This search asks at which biaxial strain in the (001) plane the volume per atom of RuSb2 (Pnnm) reaches 20.8 Å³, within 0.1 Å³. SCAN calculations in VASP 6.6.1 answer it. The data set contains runs at -2.4, -1.2, 0, +1.2 and +2.4 % only.

The search begins at 0 %, which gives 21.1 Å³. Because the value is too high and stretching a crystal usually gives it more volume, the search chooses -1.2 % next. That run returns 20.8 Å³. This value falls within the tolerance of the target, so the search ends here after two runs.